Which of 8 films with (11-20) faces has an electron affinity of 1.98 eV, to within 0.06 eV? We calculate the electron affinity one candidate at a time with HSE06 in Quantum ESPRESSO. We took the structures as relaxed with r2SCAN and did not relax them again. Here are the band gaps of the candidates, from calculations done before.

| candidate | crystal structure | film | band gap (eV) |
|---|---|---|---|
| Al2PN(11-20) | P3m1 | 8.6 Å | 1.98 |
| SrZrO2(11-20) | R3m | 5.5 Å | 0.30 |
| B2PN(11-20) | R3m | 7.2 Å | 1.16 |
| CaZn2P2(11-20) | P-3m1 | 4.0 Å | 2.38 |
| TiSi3C4(11-20) | P3m1 | 6.3 Å | 1.95 |
| AlBN2(11-20) | P3m1 | 8.6 Å | 3.85 |
| YH2Cl(11-20) | P6/mmm | 15.2 Å | 1.93 |
| Al2O3(11-20) | R3m | 6.0 Å | 5.76 |

Earlier results for films with (11-20) faces show that those with a larger band gap mostly have a smaller electron affinity. This guides the choice of candidates.

1. First we calculate CaZn2P2(11-20) and obtain 2.56 eV.
2. We need a lower value, so we choose AlBN2(11-20) with its larger band gap of 3.85 eV. It gives 1.97 eV.

This crystal is the one we were looking for.